This part of the work searches over strain along [0001] under uniaxial stress for VMnC2 (P-6m2) until its mean nearest-neighbour distance matches 1.985 Å to within 0.001 Å, using LDA calculations in GPAW. The available settings are -3, -2, -1 and 0 %, and nothing in between can be run.

Starting from -3 %, we get 1.982 Å. So far the result is too low. Since stretching a crystal usually moves its atoms apart, we moved to -1 % next, and that gave 1.990 Å. Following a straight line through the last two runs, the target should be near -2.2 %. At -2 %, the nearest setting available, we get 1.985 Å. That result falls inside the tolerance, which completes the search.